Search among gallium vacancies for a chosen defect formation energy

The question here is which of 12 gallium vacancies has a defect formation energy of 3.1 eV, within 0.3 eV. The defect formation energy was calculated with PBEsol in Quantum ESPRESSO, for one candidate at a time.

Earlier calculations give the outward shift of the neighbours of every candidate. These values are collected in the table below.

```
candidate,crystal structure,defect,mean outward shift of neighbours (Å)
GaInN2,P-4m2,"Ga vacancy, cell of 31 atoms",0.32
GaIn2As3,I-4m2,"Ga vacancy, cell of 29 atoms",-0.26
Ga2O3,R-3c,"Ga vacancy, cell of 39 atoms",0.16
YSc2GaN4,Pmmm,"Ga vacancy, cell of 31 atoms",0.13
GaAu5,R32,"Ga vacancy, cell of 23 atoms",-0.03
SrLaGaO4,I4mm,"Ga vacancy, cell of 34 atoms",0.08
Ga4As3P,Cm,"Ga vacancy (site 2 of 4), cell of 31 atoms",-0.22
Ga2SbP,P3m1,"Ga vacancy (next to 3 P and 1 Sb), cell of 35 atoms",-0.19
Ga2In2AsP3,R3m,"Ga vacancy (next to 4 P), cell of 31 atoms",-0.18
NbGaO4,Pmc2_1,"Ga vacancy, cell of 23 atoms",-0.45
GaCuO2,P6_3/mmc,"Ga vacancy, cell of 31 atoms",0.12
AlGaInN3,P3m1,"Ga vacancy (site 2 of 2), cell of 35 atoms",0.24
```

Among gallium vacancies, a larger outward shift of the neighbours mostly goes with a higher defect formation energy, according to earlier results. This guides which candidate to try next.

1. For the first candidate, the Ga vacancy in Ga2In2AsP3, the calculation yields a defect formation energy of 3.7 eV.
2. This is too high, so the next candidate should have a smaller outward shift of the neighbours. We chose the Ga vacancy in Ga4As3P, with an outward shift of the neighbours of -0.22 Å, which gives 3.1 eV.

The search is complete: this is the crystal being looked for.